## How the maximum zone-centre vibration frequency of ScS (rock salt) responds to share of Sc replaced by Pb

We seek the share of Sc replaced by Pb for which the maximum zone-centre vibration frequency of ScS (rock salt) equals 346.46 cm⁻¹ within 10.00 cm⁻¹. The calculations are done with PET-OMAD-S using UPET 0.3.1. Only the settings 0, 25, 75 and 100 % were available for the runs.

The starting point is 75 %. It gives 185.15 cm⁻¹.

This undershoots the target. To learn which way to move, we try 100 %. The result is 105.60 cm⁻¹.

A straight line through the last two runs reaches the target at about 24 %. The nearest available setting is 25 %. It gives 289.99 cm⁻¹.

A linear estimate from the last two points puts the target near 2 %. We run at 0 %, the closest setting available. The result is 344.49 cm⁻¹.

The result falls within the tolerance. In total, the search took four runs.